The search covers 15 crystals that contain tellurium, with a target volume per atom of 30.8 Å³ and a tolerance of 0.6 Å³. Calculations are made with PET-MAD-S 1.6+D3(BJ) in UPET 0.3.1, one candidate at a time. The candidates are listed with their known mean atomic mass.

```
candidate	structure	mean atomic mass (u)
GaIn3TeSe3	Cm	97
MoTeS	R3m	85
W2TeS3	P3m1	99
Sb8Te3Se2S7	Pm	87
GaIn3TeSe3	P3m1	97
BiTeI	P3m1	154
Sb2Te2S	P3m1	106
MoTeSe	R3m	101
MoTeSe	P-3m1	101
Cd3Hg2Te5	R3m	138
In2TeS	R3m	97
HgZnTe2	R3m	130
Mo4Te3S5	Pm	77
Ga3Te2Se	Cm	91
GeSnTeS3	P1	69
```

The choice is guided by a trend seen in earlier results for crystals that contain tellurium: the mean atomic mass and the volume per atom mostly rise together.

For GeSnTeS3, the first candidate, the volume per atom comes out as 27.9 Å³.

This is too low, so a crystal with a higher mean atomic mass is taken next: MoTeS, with 85 u. It gives 20.7 Å³.

The value for MoTeS departs from the target despite the rule of thumb, indicating that the mean atomic mass is not decisive by itself. The search proceeds. Since the value is too low, HgZnTe2 is calculated next for its higher mean atomic mass of 130 u. The result is 31.3 Å³.

HgZnTe2 meets the target of 30.8 Å³ with 31.3 Å³, after three runs.